Calculations with PBE in ABINIT 10.8.3 are used to identify which of 9 films that contain tellurium reaches an electron affinity of 2.60 eV, within 0.06 eV. The candidates are treated one at a time.

The table below lists the candidates together with their band gap, as obtained in earlier calculations.

| candidate | crystal structure | film | band gap (eV) |
|---|---|---|---|
| Sc2GeTe3Se(010) | Imm2 | 8.8 Å | 0.536 |
| Na2Te(110) | – | 8 Å, Na at the surface | 1.846 |
| Ba2Te3(110) | I4_1md | 4.7 Å | 1.221 |
| K4Na2Te3(110) | – | 8 Å, K at the surface | 1.775 |
| Pb5Te2Se3(100) | C2/m | 6.5 Å | 0.355 |
| Na2Ag4Te3(110) | – | 8 Å, Ag at the surface | 0.312 |
| BaTe(110) | rock salt | 12.5 Å | 1.228 |
| MgTe(10-10) | wurtzite | 8.0 Å | 2.492 |
| Na2Li4Te3(110) | – | 8 Å, Li at the surface | 2.050 |

Previous results for films that contain tellurium reveal that the band gap and the electron affinity tend to move in opposite directions, those with a larger band gap mostly having a smaller electron affinity. This helps to narrow the search. The first candidate is Sc2GeTe3Se(010), whose electron affinity comes out as 4.09 eV. Since the value is too high, the next candidate should have a larger band gap. K4Na2Te3(110), with 1.775 eV, gives 1.77 eV. A linear estimate from the last two results gives a band gap of about 1.332 eV. BaTe(110) is nearest among those left. Its band gap is 1.228 eV, and it gives 2.62 eV. The result identifies this crystal as the one sought, which concludes the search.